The band gap of ZrHf3O8 (Amm2) depends on the shear strain between [010] and [100], and PBE runs in Quantum ESPRESSO are used to find where it reaches 4.337 eV, within 0.006 eV. The set of permitted settings is limited to 0, +1.12, +2.25 and +3.38 %.

The initial run is made at 0 % and gives 4.463 eV.
With the first run at an end of the range and its value too high, only one direction is left to explore. The workflow continues with +2.25 %: 4.404 eV.
The last step was in the right direction but short of the target. The run at +3.38 % yields 4.337 eV.
The result matches the target 4.337 eV within the tolerance, so no further runs are needed.